**Al3Ga2Sb2As3 (R3m): finding the biaxial strain in the (11-20) plane that gives a chosen mean nearest-neighbour distance**

Which biaxial strain in the (11-20) plane puts the mean nearest-neighbour distance of Al3Ga2Sb2As3 (R3m) at 2.553 Å, within 0.002 Å? Calculations with SevenNet-l3i5 in SevenNet settle it. Runs are only available at 0, +1, +2 and +3 %.

I started at 0 % and got 2.543 Å. The value is too low, and since stretching a crystal usually moves its atoms apart, the next run uses +2 %. It gives 2.565 Å. A linear estimate from the last two runs points to about +0.9 %, so I ran the nearest setting, +1 %: 2.553 Å. That meets the target of 2.553 Å within the tolerance, so no further runs are needed.